## The band gap of Si2N2O (Cmc2_1) as a function of biaxial strain in the (001) plane

For Si2N2O (Cmc2_1), we seek the biaxial strain in the (001) plane giving a band gap of 4.926 eV, with a tolerance of 0.010 eV, from PBE calculations carried out in Quantum ESPRESSO. Calculations are available only at -0.5, 0, +0.5 and +1 %.

Starting at +1 %, we obtain 4.789 eV. Because the first run, at the end of the range, produced a value below the target, the search continued on the only side left. The run at +0.5 % gave 4.860 eV.

A straight line through the two most recent points meets the target near +0.04 %. The run at 0 %, the nearest possible setting, yields 4.931 eV. The target of 4.926 eV is thus met within the tolerance, and the search stops here.

The table below lists every run described above, in chronological order.

| strain (%) | band gap (eV) |
|---|---|
| 1 | 4.789 |
| 0.5 | 4.860 |
| 0 | 4.931 |